### BaZr2PbO6 (Pmm2): biaxial strain in the (001) plane required for a specified minimum direct gap

Calculations with r2SCAN in GPAW are used to find the biaxial strain in the (001) plane at which BaZr2PbO6 (Pmm2) has a minimum direct gap of 3.776 eV, within 0.020 eV. The workflow accepts 0, +1, +2 and +3 % as settings and no others.

The search starts at 0 %, where the result is 4.103 eV. With the first run at an end of the range and its value too high, only one direction is left to explore. The workflow continues with +2 %: 3.912 eV.

The linear estimate from the last two runs is about +3.4 %. The run at +3 %, the closest available setting, gives 3.778 eV. This value is close enough to the target, and the search stops here.